There are 8 films with (010) faces to choose from. We want one whose electron affinity is 4.15 eV, to within 0.10 eV. The electron affinity is calculated for each candidate in turn, with SIESTA 5.4.2 at the LDA level. The crystal structures were relaxed beforehand with HSE06.

The band gap of every candidate is already known from earlier calculations. Here they are.

```
candidate        crystal structure    film  band gap (eV)
Ga2O3(010)                    Pbcn   7.5 Å           0.95
SrN6(010)                     Fddd   5.7 Å           3.94
SnPb4TeSe4(010)                R3m   4.3 Å           1.27
Li3AlGa2O6(010)                 Cm   4.6 Å           2.27
Al2BAs3(010)                  Imm2  11.4 Å           0.68
SrCa4O5(010)                  C2/m   3.4 Å           2.96
CaAl2O4(010)                P2_1/m   7.5 Å           4.26
Mg2CdSe3(010)                   Cc   6.3 Å           2.21
```

In earlier results for films with (010) faces, candidates whose band gap is larger mostly have an electron affinity that is smaller. We rely on this when choosing.

Candidate 1 is SrN6(010). It gives 2.20 eV.

The value falls short. Li3AlGa2O6(010) has a smaller band gap, namely 2.27 eV. We calculate it and get 4.15 eV.

The result is close enough to the target. So this crystal is the one we wanted.